Question for this entry: at which pressure does the mean nearest-neighbour distance of B6P (R-3m) come to 1.761 Å (within 0.001 Å)? I answer it with r2SCAN runs in VASP 6.6.1. My runs have to be done at one of 0, 1.5, 3 and 6 GPa.

I started at 0 GPa and got 1.765 Å.

So far the result is too high. I know that pressure usually brings the atoms closer together, so the next setting to try was 3 GPa. It gave 1.756 Å.

A straight line through the last two runs reaches the target at about 1.3 GPa. The nearest setting available is 1.5 GPa, which gives 1.761 Å.

Close enough to 1.761 Å. Search done.